The runs below seek the biaxial strain in the (10-10) plane at which CuCSN (P6_3mc) has a strain normal to the plane of -1.20 %, within 0.10 %. All of them were carried out with r2SCAN in the unnamed code. Runs can be carried out at -1, -0.5, +0.5 and +1 % and at no other settings.

A first calculation at -1 % returns 1.23 %.

The result up to here was too high. Given that a crystal that is stretched in a plane usually gets thinner across it, the appropriate next setting was +0.5 %, and it gave -0.59 %.

A straight line through the last two runs reaches the target at about +1.00 %. The nearest available setting is +1 %, and the run there gives -1.17 %.

As this lies within the tolerance of the target, the search ended at this point.